Finding the strain along [1-100] under uniaxial stress that gives NaLuS2 (R-3m) a chosen minimum optical phonon frequency

At which strain along [1-100] under uniaxial stress does the minimum optical phonon frequency of NaLuS2 (R-3m) reach 118.6 cm⁻¹, within 0.5 cm⁻¹? Calculations with PBEsol in VASP answer this. The choice is limited to 0, +1.5, +3 and +4.5 %, since runs are possible only there.

Starting at 0 %, the value is 121.6 cm⁻¹. At the first setting, which lies at one end of those available, the value is too high. It follows that the next candidate is +1.5 %. This run gives 118.7 cm⁻¹. That lies close enough to the target of 118.6 cm⁻¹, and the search stops here.